Finding the biaxial strain in the (0001) plane at which Ti2SiPb (P-6m2) reaches a target density

To find the biaxial strain in the (0001) plane that gives Ti2SiPb (P-6m2) a density of 6.88 g/cm³ (within 0.01 g/cm³), I ran a series of PBE calculations in CP2K. The set of settings is fixed at -1.5, -1, -0.5 and 0 %, and runs outside that set are not possible.

The first calculation is at 0 % and yields 6.83 g/cm³.

The value so far is too low. Since stretching a crystal usually lowers its density, the next setting to try is -0.5 %, which gives 6.87 g/cm³. This result is close enough to 6.88 g/cm³, and the search ends after two runs.